# Selecting from crystals that contain oxygen by effective hole mass

Which of 9 crystals that contain oxygen has an effective hole mass of 0.49 mₑ, within 0.05 mₑ? The effective hole mass is calculated with r2SCAN+rVV10 in VASP, one candidate at a time. Prior to these calculations, PBEsol was used to relax the structures. Known values of the band gap, from earlier calculations, for each candidate:

\begin{tabular}{lrr}
\hline
candidate & structure & band gap (eV) \\
\hline
Ca2Zn2SO3 & Pmm2 & 1.82 \\
ScInSi2O7 & C2/c & 4.24 \\
ZnGa2GeO6 & I4/m & 0.54 \\
Lu3TaO7 & C222\_1 & 3.74 \\
HfSi2SnO8 & Pmmm & 2.62 \\
SiGe2SnO8 & C2/m & 2.54 \\
Si2GeSnO8 & Pmmm & 3.08 \\
LaScAl2O6 & Imm2 & 4.23 \\
HfSO & P2\_13 & 3.25 \\
\hline
\end{tabular}

Guiding the choice is a trend from earlier results for crystals that contain oxygen: those with a larger band gap mostly have a larger effective hole mass. With Lu3TaO7 as the starting point, the result is 1.77 mₑ. Above target, so the search moves to a smaller band gap: Ca2Zn2SO3 at 1.82 eV gives 0.50 mₑ. This crystal is the one sought, matching 0.49 mₑ. The search ends after two runs.